Crystals of space group Pm that contain nitrogen: identification of a crystal with a specified minimum direct gap

Target: minimum direct gap of 1.527 eV, within 0.090 eV, among 13 crystals of space group Pm that contain nitrogen. Method r2SCAN, program VASP, one candidate per run.

The mean atomic mass, already known, is listed for each candidate:

```
candidate   mean atomic mass (u)
ScAlGa2N4                     33
HfSi4GeN8                     34
Si3Ge3N8                      30
Si2Ge3SnN8                    36
Y3GaN4                        49
SiGe2Sn3N8                    46
Ge5SnN8                       42
Sc2AlIn3N6                    45
AlGa4In3N8                    48
Hf3SiGe2N8                    59
YAlIn2N4                      50
Sc2Al3B3N8                    20
ZnGa2SnN4                     47
```

Earlier results for crystals of space group Pm that contain nitrogen show that those with a higher mean atomic mass mostly have a smaller minimum direct gap. This trend, which holds for crystals of space group Pm that contain nitrogen, was used to guide the choice.

The first candidate is ZnGa2SnN4. Its minimum direct gap comes out as 0.606 eV.

This is too low, so a crystal with a lower mean atomic mass is taken next: Si2Ge3SnN8, with 36 u. It gives 2.783 eV.

From a straight line through the latest two points, a mean atomic mass of about 42 u is expected. Ge5SnN8 (42 u) is calculated next: 2.015 eV.

The target corresponds, by a straight line through the two latest results, to a mean atomic mass of about 46 u. SiGe2Sn3N8 is closest at 46 u. It gives 1.474 eV.

With this result the search ends, since this crystal is the one being looked for.